**Selection of a crystal with a given bulk modulus from crystals of space group P2/m**

The question is which of 10 crystals of space group P2/m has a bulk modulus of 197 GPa, within 9 GPa. The bulk modulus is calculated for one candidate at a time with PBEsol in VASP.

Values of mean nearest-neighbour distance, known for each candidate from previous calculations, are summarised in the following table.

| candidate | mean nearest-neighbour distance (Å) |
|---|---|
| LiAg2 | 2.7565 |
| ScAl2InN4 | 2.1084 |
| TaWMo2 | 2.7321 |
| NaLaMg4As4 | 2.7218 |
| NaLaMg4Sb4 | 2.9220 |
| NaLaMg4P4 | 2.6403 |
| Si3GeO8 | 1.7917 |
| Hf2GeSnO8 | 1.9929 |
| LuSc2InN4 | 2.2610 |
| TiMo3 | 2.6662 |

Earlier results for crystals of space group P2/m show that those with a larger mean nearest-neighbour distance mostly have a lower bulk modulus. This was used to guide the choice of candidates.

NaLaMg4As4 is calculated first, and its bulk modulus comes out as 52 GPa. The value lies below the target, and a candidate with a smaller mean nearest-neighbour distance is taken: ScAl2InN4 (2.1084 Å), which gives 223 GPa. Fitting a straight line to the last two results gives a mean nearest-neighbour distance of about 2.2017 Å. So LuSc2InN4 is next, at 2.2610 Å. Its result is 196 GPa. Since the result lies within the tolerance of the target, the search among the crystals is ended here, after three runs.